The task is set for IrRu (WC type). At which biaxial strain in the (0001) plane does its volume per atom come to 13.591 Å³, within 0.050 Å³? Calculations with PBE in SIESTA are used to answer this. Only the settings -3.6, -2.4, -1.2 and 0 % are available for runs.

First, 0 % is tried. It gives 14.164 Å³. −2.4 % is chosen next. The reason is that the current value is too high and stretching a crystal usually gives it more volume. The run at −2.4 % gives 13.699 Å³. The last step went the right way, but not far enough. So −3.6 % is tried, further on. It gives 13.452 Å³. The target of 13.591 Å³ is bracketed by −3.6 % and −2.4 %. These settings are neighbours, so nothing lies between them. Neither result is within the tolerance. −2.4 % gives the closest value, 13.699 Å³. The estimate from a straight line between the two is about −2.9 %.